# Searching single layers that contain oxygen for a given electron affinity

To find which of 8 single layers that contain oxygen reaches an electron affinity of 1.2 eV (within 0.1 eV), I ran PBE0@PBE in GPAW 26.7.0 on one candidate after another. All geometries had been relaxed with r2SCAN before I ran these calculations.

The table below lists the band gap of every candidate, as known from earlier calculations.

| candidate | band gap (eV) |
|---|---|
| HfSnO3 | 5.445 |
| CdMoTeO6 | 5.365 |
| BiBrO | 4.050 |
| BiSbBr2O2 | 3.348 |
| CdMoSeO6 | 5.790 |
| HfGeO3 | 4.777 |
| ZnMoTeO6 | 5.188 |
| SbBrO | 3.286 |

In earlier results for single layers that contain oxygen, the ones with a larger band gap mostly had a smaller electron affinity, which is what I used here.

First I calculated SbBrO and got 4.4 eV. With the value too high, the next candidate is HfSnO3, with a larger band gap (5.445 eV). It yields 1.1 eV. This crystal is the one I was searching for.